Setting the lattice parameter a of SnPbP2 (P3m1) by varying the share of Sn replaced by Ge

To find out at which share of Sn replaced by Ge the lattice parameter a of SnPbP2 (P3m1) equals 3.866 Å to within 0.010 Å, a series of PBE+D3(BJ) calculations was run in VASP. Only the settings 0, 33.3, 66.7 and 100 % were available for the runs.

The first run, at 0 %, gives 4.005 Å.
Run one used an end setting and came out too high. That leaves settings on one side only. Next is 66.7 %, which gives 3.871 Å.
That is within the tolerance, so this run concluded the search.